# Crystals of four elements: selection of a candidate by formation energy

Which of 13 crystals of four elements has a formation energy of -1.092 eV/atom, to within 0.090 eV/atom? To answer this, candidates are calculated one after another with r2SCAN in VASP 6.6.1.

The candidates and their mean nearest-neighbour distance, as known from earlier calculations, are given in the table below.

```
candidate    structure  mean nearest-neighbour distance (Å)
ScAlInN3          Imm2                                2.130
ZrSiGe2O6       P4/mmm                                1.996
K3NaFeCl6         R-3m                                2.681
Mg2Cd4Se3S3       P3m1                                2.539
ScTaSn2O6       P4/mmm                                2.135
Al2Ga2SbAs3       Amm2                                2.483
TiAl2NiCu4        Pmmm                                2.569
Hg5Te2Se2S        Imm2                                2.697
Nb2CrCN2          Imm2                                2.147
CsLiTeO4           I-4                                2.019
KHf2TiO6          Amm2                                2.052
VPbNO2          P4/mmm                                2.089
TiTaMo2Si4        Pmm2                                2.554
```

For crystals of four elements, earlier results indicate that the formation energy is mostly higher where the mean nearest-neighbour distance is larger. This trend is used to choose the next candidate. The first calculation, for TiAl2NiCu4, gives -0.155 eV/atom. Since the result is too high, the search moves to a smaller mean nearest-neighbour distance. The candidate ScTaSn2O6, whose mean nearest-neighbour distance is 2.135 Å, gives -2.409 eV/atom. Since the result is too low, the search moves to a larger mean nearest-neighbour distance. The candidate Mg2Cd4Se3S3, whose mean nearest-neighbour distance is 2.539 Å, gives -1.026 eV/atom. It is thus the crystal that was sought, and the search ends here.